The target is a Debye temperature of 314.01 K, within 20.00 K, among 13 crystals that contain magnesium. The Debye temperature is obtained for one candidate at a time from PBE calculations in VASP.

Earlier calculations provide the volume per atom for each candidate, as given in the following table.

```
candidate	structure	volume per atom (Å³)
BaNa2MgPNO8	P3	12.2
MgZn3Se4	P-43m	24.4
Mg4SnPbO8	F-43m	12.0
MgZn6CdS8	P-42m	21.2
MgBeO2	Cm	9.4
MgSc4ZnN4F4	F-43m	13.3
Mg2Zn2TeSe3	Fmm2	26.8
Mg4Se3S	Pm-3m	20.1
MgGeO3	R-3	10.1
Mg2Cd2Te3Se	R3m	33.6
MgHgTe2	P6_3mc	35.6
MgCd4TeS4	I-4m2	27.2
Mg3Te2Se	P3m1	31.8
```

Among crystals that contain magnesium, a larger volume per atom has mostly gone with a lower Debye temperature in earlier results, and the search makes use of this.

For Mg4Se3S, the first candidate, the calculated Debye temperature is 412.70 K.

The result lies above the target. Moving to a larger volume per atom, the next candidate is Mg2Zn2TeSe3, at 26.8 Å³, and it gives 237.33 K.

A straight line through the last two results puts the target at a volume per atom of about 23.9 Å³. Of those left, MgZn3Se4 comes nearest (24.4 Å³), and it gives 256.76 K.

With the value too low, MgZn6CdS8 is chosen next for its smaller volume per atom of 21.2 Å³. Its result is 326.12 K.

The result matches the target of 314.01 K, so this is the crystal that was looked for.